This part looks for a crystal among 8 point defects in crystals that contain platinum whose change in volume per atom is 2.6 %, with a tolerance of 0.2 %. Candidates are calculated one after the other with rev-vdW-DF2, using VASP 6.6.1.

Earlier calculations give the distance to the site's neighbours for every candidate, as shown in the following table.

```json
[
  {"candidate": "PdPtSe4", "crystal structure": "P2_1/c", "defect": "P-doped, cell of 24 atoms", "mean distance to neighbours (Å)": 2.3735},
  {"candidate": "PtPBr", "crystal structure": "P3m1", "defect": "Ge-doped, cell of 27 atoms", "mean distance to neighbours (Å)": 2.5620},
  {"candidate": "Pt2Se3S", "crystal structure": "P3m1", "defect": "16.7% Br", "mean distance to neighbours (Å)": 2.7187},
  {"candidate": "Pt3TeSe5", "crystal structure": "P3m1", "defect": "Ga-doped, cell of 36 atoms", "mean distance to neighbours (Å)": 2.6279},
  {"candidate": "PtSn2S6", "crystal structure": "C2/m", "defect": "Cl-doped, cell of 27 atoms", "mean distance to neighbours (Å)": 2.7029},
  {"candidate": "VPtS4", "crystal structure": "P-3m1", "defect": "Fe-doped, cell of 24 atoms", "mean distance to neighbours (Å)": 2.2687},
  {"candidate": "PtSn2SeS5", "crystal structure": "P3m1", "defect": "Fe-doped, cell of 36 atoms", "mean distance to neighbours (Å)": 2.3401},
  {"candidate": "PdPtTeS", "crystal structure": "R3m", "defect": "Sb-doped, cell of 28 atoms", "mean distance to neighbours (Å)": 2.5723}
]
```

For point defects in crystals that contain platinum, previous calculations suggest that a larger distance to the site's neighbours usually goes together with a larger change in volume per atom. The search made use of this trend. The first candidate is Ga-doped Pt3TeSe5, and its change in volume per atom comes out as 0.4 %. The result lies below the target, so Pt2Se3S with 16.7% Br is tried next, as its distance to the site's neighbours is larger (2.7187 Å). It gives 2.5 %. The result is within the tolerance, which means this crystal is the answer, found after two runs.